# Setting the transverse strain of MgH2O2 (P-3m1) by varying the strain along [11-20] under uniaxial stress

We search for the strain along [11-20] under uniaxial stress at which the transverse strain of MgH2O2 (P-3m1) equals -0.09 % within 0.02 %, using PBE+D3(BJ) in VASP 6.6.1. Runs can only be done at -1, -0.5, +0.5 and +1 %. Nothing in between is available.

Starting at +1 %, the calculation returns -0.20 %.

So far the result is too low. It is known that a crystal that is stretched in one direction usually shrinks across it. This points to -0.5 % as the next setting, and it gives 0.11 %.

A straight line through the two latest runs crosses the target at about +0.47 %. The run at +0.5 %, nearest to this, gives -0.10 %.

This lies within the tolerance, and the search ends.